Here we search for the biaxial strain in the (001) plane that gives LaTiO3 (cubic perovskite) an in-plane stress of 4.18 GPa, to within 0.90 GPa. The calculations are done with optB88-vdW, using VASP 6.6.1. It helps to know from the start that runs are possible only at -2.4, -1.2, +1.2 and +2.4 % and at no setting in between.

The search starts at −1.2 %, where the result is −4.31 GPa.

Let us use what we know from physics. The current value is too low, and more stretching needs more tensile stress. That points us toward +1.2 %, and the calculation gives 3.85 GPa. This run, at +1.2 %, gives 3.85 GPa and so meets the target. We are done after two runs.